Which of the films that contain iron has the net spin moment per atom we want?

The task is to find, among 9 films that contain iron, a crystal whose net spin moment per atom is 1.125 μB within 0.040 μB. I run r2SCAN in VASP for one candidate after another. I took crystal structures that had already been relaxed with PBE.

Earlier calculations give the density of states near the Fermi level for each candidate, as listed here.

| candidate | crystal structure | film | DOS within 0.2 eV of the Fermi level (states/eV per atom) |
|---|---|---|---|
| FeGe(001) | P2_13 | 7.0 Å | 0.63 |
| Na2GaFe2As(100) | – | 8 Å, Ga at the surface | 0.35 |
| Li3Al2Fe3(110) | – | 8 Å, Li at the surface | 0.45 |
| NaFeAs(100) | – | 8 Å, As at the surface | 0.54 |
| SrFe2BiAs(101) | – | 8 Å, Bi at the surface | 0.53 |
| FeCoNi2(110) | Pmm2 | 8.1 Å | 0.88 |
| FeCo(11-20) | WC type | 5.0 Å | 0.83 |
| Al2Fe3Ru3(110) | – | 8 Å, Ru at the surface | 0.80 |
| Fe2CoNi2(100) | – | 7 Å, Co at the surface | 0.90 |

Among films that contain iron, earlier results show that a higher density of states near the Fermi level mostly comes with a larger net spin moment per atom. So I use the density of states near the Fermi level to decide which candidate to try.

1. Starting with Al2Fe3Ru3(110), I find 1.272 μB.
2. The result is above the target. I therefore choose FeGe(001), with a lower density of states near the Fermi level of 0.63 states/eV per atom, and get 1.148 μB.

With this result I have found the crystal I was looking for.